At which pressure does the minimum direct gap of Bi2Te2S (R3m) come to 0.807 eV, to within 0.006 eV? This is answered here by r2SCAN calculations using VASP 6.6.1. The crystal structures were relaxed beforehand with PBE+D3(BJ). Runs are limited to the following settings: 0, 1.5, 3 and 4.5 GPa.

The first run, at 3 GPa, gives 0.711 eV. This is too low. Since one run does not show which direction to take, a second run is made at 1.5 GPa, giving 0.740 eV. Since the target was approached but not reached, the search is continued to 0 GPa, where 0.808 eV is obtained. The tolerance is met, and no further runs are needed. In all, three runs were made.